At which thickness of a film with (001) faces does the mean nearest-neighbour distance of Nb (bcc) come to 2.786 Å, within a tolerance of 0.004 Å? This is established through calculations with EAM using LAMMPS. Results can be obtained at 6.6, 9.9, 13.2 and 16.5 Å, and at no other settings.

A first calculation is carried out at 16.5 Å and returns 2.804 Å.
At the limit of the range the value obtained was higher than required. The search therefore moves inward to 9.9 Å, for which the calculation gives 2.762 Å.
The target lies between the results at 9.9 Å and 16.5 Å. The next run is therefore made at 13.2 Å, between these two settings, and gives 2.788 Å.
The value falls within the accepted tolerance, which brings the search to an end after three runs.